Here the task is to find, among 13 crystals of space group P3m1 that contain oxygen, a crystal with a transverse speed of sound of 1.93 km/s, within 0.06 km/s. The transverse speed of sound is calculated in the chgnet package with CHGNet 0.3.0, candidate by candidate. The mean atomic mass of each candidate is already known and is listed below.

```
candidate   mean atomic mass (u)
MgCd2O3                    49.52
MgZn4CdO6                  41.19
MgCo2O3                    31.69
CsYWMoO8                   52.47
MgCuO2                     29.96
MgCoO2                     28.81
Mg5CoO6                    23.04
MgCdCo4O6                  39.04
MgZn2O3                    33.84
ZrHfGeO6                   48.70
FeCuSO                     41.86
Cd5CoO6                    59.75
Cs2KScV2O8                 41.41
```

The choice of candidates rests on earlier results for crystals of space group P3m1 that contain oxygen: in these, a higher mean atomic mass usually comes with a lower transverse speed of sound.

The calculation for the first candidate, MgCo2O3, yields 2.25 km/s.

The value exceeds the target, so the search moves to a higher mean atomic mass, taking MgCdCo4O6 (39.04 u). Its result is 1.95 km/s.

This crystal is therefore the one sought, and the search ends.